## Matching a target maximum zone-centre phonon frequency without LO shift within a set of crystals that contain germanium

Among 11 crystals that contain germanium, one with a maximum zone-centre phonon frequency without LO shift of 197.7 cm⁻¹ ± 30.0 cm⁻¹ is sought. Each candidate is calculated in turn, using PBE in VASP 6.6.1. Earlier calculations give the following values of bulk modulus for the candidates.

```
candidate  structure  bulk modulus (GPa)
GePb4C3        P-43m                61.3
GeSnSeS       P4/mmm                54.9
Cd2GeSnO6         R3               148.9
ScNbGe2O6       Amm2                78.5
GeSiC2           R3m               191.4
ZrGeO4        P4/nbm               214.8
Si7Ge          P-43m                85.3
Si2Ge          P-3m1                78.9
SiGe              Cm                74.6
ZrGeO4          Pmmm               188.0
SiGeO4         F-43m               126.5
```

The choice relies on earlier results for crystals that contain germanium: where the bulk modulus is higher, the maximum zone-centre phonon frequency without LO shift is mostly higher.

First candidate: Cd2GeSnO6. Its maximum zone-centre phonon frequency without LO shift is 667.0 cm⁻¹. Too high. Next is GeSnSeS, with the lower bulk modulus of 54.9 GPa, giving 137.6 cm⁻¹. By a linear estimate from the last two results, the target lies at about 65.6 GPa in bulk modulus. Next is GePb4C3 (61.3 GPa): 434.5 cm⁻¹. In total, three runs were made. The wanted bulk modulus was expected between 54.9 GPa and 61.3 GPa, judging by the results and the rule that directed the search. The untried candidates all lie outside this range. The closest result belongs to GeSnSeS: 137.6 cm⁻¹.